Finding one of the crystals of three elements with the wanted shear modulus

We set out to find which of 10 crystals of three elements has a shear modulus of 55.0 GPa, within 4.0 GPa, calculating the shear modulus with PBEsol+U in VASP 6.6.1 for one candidate at a time. The table below lists the volume per atom of the candidates, taken from calculations carried out earlier.

| candidate | volume per atom (Å³) |
|---|---|
| ScNiBi (half-Heusler) | 19.1 |
| SiGeO4 (Cmmm) | 8.7 |
| HfPbO3 (cubic perovskite) | 13.8 |
| TiGeO4 (Cmmm) | 10.2 |
| FeAsI (Pmn2_1) | 19.0 |
| CuAgSe (Cmcm) | 19.2 |
| FeSbI (Pmn2_1) | 21.5 |
| ScNiSb (half-Heusler) | 17.9 |
| Zn2TeSe (P3m1) | 24.4 |
| FePI (Pmn2_1) | 17.5 |

For crystals of three elements, previous results indicate that the shear modulus tends to be lower where the volume per atom is larger, and the choice of the next candidate followed this trend.

1. Our starting point was FePI, for which the calculation gave 72.9 GPa.
2. This is too high, so we turned next to a crystal with a larger volume per atom, namely CuAgSe, whose volume per atom is 19.2 Å³. It gave 14.4 GPa.
3. A straight line through the last two results puts the target at a volume per atom of about 18.0 Å³. Of the remaining candidates, ScNiSb comes nearest with 17.9 Å³, and it gave 70.2 GPa.
4. Following a straight line through the previous two results, we looked for a volume per atom near 18.3 Å³. The best match left was FeAsI, with 19.0 Å³, and it gave 65.1 GPa.
5. That was higher than wanted, so the search continued with ScNiBi, which has a larger volume per atom at 19.1 Å³. Its result was 58.3 GPa.

The search therefore stopped with this crystal as the one being looked for.